### Finding the pressure that gives KLiI2O8 (R-3m) a target band gap

For KLiI2O8 (R-3m) we ask which pressure gives a band gap of 4.53 eV within 0.03 eV. The answer comes from a series of GLLB-SC calculations carried out in GPAW. The structures used here had already been relaxed with another method, PBEsol. Our choice is restricted to 0, 2.5, 5 and 7.5 GPa, because these are the only settings at which a run can be done.

At 7.5 GPa, the starting point, the result is 4.15 eV. The first run used a setting at one end of the range, and its value came out too low. That leaves only settings on one side, so the next run uses 5 GPa, which gives 4.30 eV. From the last two runs, a straight line suggests 1.2 GPa. We take the nearest available setting, 0 GPa, and obtain 4.84 eV. Fitting a straight line through the last two results gives about 2.9 GPa. The next run is at 2.5 GPa, as close as we can get, and it gives 4.51 eV. This is close enough to 4.53 eV, so the search is complete after four runs.